The search is for a crystal among 9 crystals of two elements whose band gap is 5.72 eV, within 0.20 eV. Candidates are calculated one at a time with PBE0 in VASP.

The following table gives the known mean atomic mass of every candidate.

```
candidate           mean atomic mass (u)
KBr (zinc blende)                  59.50
KBr (rock salt)                    59.50
CdTe (zinc blende)                120.00
GaSb (zinc blende)                 95.74
EuS (rock salt)                    92.01
CsBr (zinc blende)                106.41
RbBr (zinc blende)                 82.69
RbBr (CsCl type)                   82.69
CuAu (P4/mmm)                     130.26
```

Previous results for crystals of two elements show mean atomic mass and band gap mostly moving in opposite directions, those with a higher mean atomic mass having a smaller band gap. This guides the selection.

1. KBr (zinc blende) is taken first, with a result of 6.13 eV.
2. This is too high, so a crystal with a higher mean atomic mass comes next: RbBr (zinc blende), with a mean atomic mass of 82.69 u. It gives 5.91 eV.

It is thus the crystal that was looked for.